Selecting from crystals of space group Cm that contain oxygen by maximum zone-centre phonon frequency without LO shift

Which of 10 crystals of space group Cm that contain oxygen has a maximum zone-centre phonon frequency without LO shift of 869.5 cm⁻¹, to within 20.0 cm⁻¹? To answer this, the maximum zone-centre phonon frequency without LO shift is calculated for one candidate at a time, with MACE-MPA-0+D3(BJ) in MACE 0.3.16.

The table below lists the mean nearest-neighbour distance of each candidate, taken from earlier calculations.

| candidate | mean nearest-neighbour distance (Å) |
|---|---|
| MgZn4CdO6 | 1.99 |
| YAl2InO6 | 1.86 |
| CdSn5O6 | 2.21 |
| Sc2SiGeO7 | 1.76 |
| Al3InO6 | 1.86 |
| Y2SiGeO7 | 1.79 |
| ZnSn5O6 | 2.14 |
| LaScTa2O8 | 1.99 |
| La2SiGeO7 | 1.82 |
| MgZn3Cd2O6 | 2.02 |

Since earlier results for crystals of space group Cm that contain oxygen show the maximum zone-centre phonon frequency without LO shift mostly to be lower when the mean nearest-neighbour distance is larger, the candidates are chosen with this in mind. The search begins with ZnSn5O6, for which the calculation gives 528.2 cm⁻¹. The result is below the target. We therefore move to a smaller mean nearest-neighbour distance and take Al3InO6 (1.86 Å), which gives 866.0 cm⁻¹. This crystal is therefore the one we were looking for, and no further candidates need checking.